The question is which of 10 crystals of two elements has a Drude plasma energy of 8.18 eV, within 0.20 eV. We calculate the Drude plasma energy with LDA in FLEUR, one candidate at a time. The structures weren't relaxed again. They had been relaxed with PBEsol before.

Each candidate's Fermi velocity is already known from earlier calculations, and the table shows them.

```
candidate  structure  mean Fermi velocity (×10⁵ m/s)
WC           WC type                            5.35
SnSb       rock salt                           13.52
CuPt            R-3m                            7.49
TiMo       CsCl type                            4.25
LaZn       CsCl type                            4.28
TaAl          P4/mmm                            6.05
MgAg       CsCl type                           12.74
TaMo       CsCl type                            8.19
ZrH2          I4/mmm                            4.52
NbC        rock salt                            8.16
```

So for crystals of two elements, the earlier results suggest a rule: when the Fermi velocity is higher, the Drude plasma energy is mostly higher too. We use that to pick candidates. For the first run we take MgAg and get 8.53 eV. Too high. We go to a lower Fermi velocity and take TaMo, whose Fermi velocity is 8.19 ×10⁵ m/s. That gives 8.24 eV. That meets the target of 8.18 eV within the tolerance, so this crystal is the answer. The search took two runs.